We search 16 crystals of four elements for one with an elastic constant C33 of 228 GPa, within 10 GPa. One candidate at a time is calculated with MACE-MPA-0 in MACE. Each candidate's volume per atom is known from earlier calculations. The values are:

| candidate | structure | volume per atom (Å³) |
|---|---|---|
| Ca2InAuO4 | P4/mmm | 14.485 |
| Al3NiIrRu | P4mm | 13.133 |
| ZrHfCrN3 | I4mm | 11.115 |
| AlGa2SbAs2 | P3m1 | 25.761 |
| GaInNi2Cu2 | P-6m2 | 13.670 |
| Sr2Mg3As2O2 | I4/mmm | 18.565 |
| ZnCd2CuO4 | P3m1 | 14.395 |
| TiAlCuAg | P4mm | 15.291 |
| GaIn4As4P | I-4m2 | 27.899 |
| Ni6Cu2AuSn3 | P-3m1 | 13.858 |
| ScAlGa2N4 | R3m | 9.830 |
| CoNi2Ir3Si3 | P3m1 | 13.939 |
| TiCo6Si3Ge3 | P3m1 | 12.509 |
| FeNi4Ir2Ge | P4/mmm | 12.363 |
| Mn2Pt3Ir3B2 | P4mm | 14.020 |
| Zn2Ni3Pd3N2 | P4mm | 12.428 |

To decide which candidate to try, we use what is known about crystals of four elements. Earlier results show that those with a larger volume per atom mostly have a lower elastic constant C33.

We start with TiCo6Si3Ge3, which gives 450 GPa. The result is above the target. The next choice is a crystal with a larger volume per atom: Sr2Mg3As2O2, at 18.565 Å³. It gives 100 GPa. Linear estimate: a volume per atom of about 16.350 Å³. Nearest candidate left: TiAlCuAg, with 15.291 Å³. Result: 146 GPa. This is too low, so the next candidate should have a smaller volume per atom. We take Al3NiIrRu, whose volume per atom is 13.133 Å³. It gives 334 GPa. Linear estimate from the last two results: volume per atom about 14.350 Å³. The nearest remaining candidate, ZnCd2CuO4 at 14.395 Å³, gives 163 GPa. From the last two results, a straight line points to a volume per atom near 13.915 Å³. CoNi2Ir3Si3 is nearest among those left, with 13.939 Å³, and gives 226 GPa. This result is within the tolerance, so this is the crystal being sought.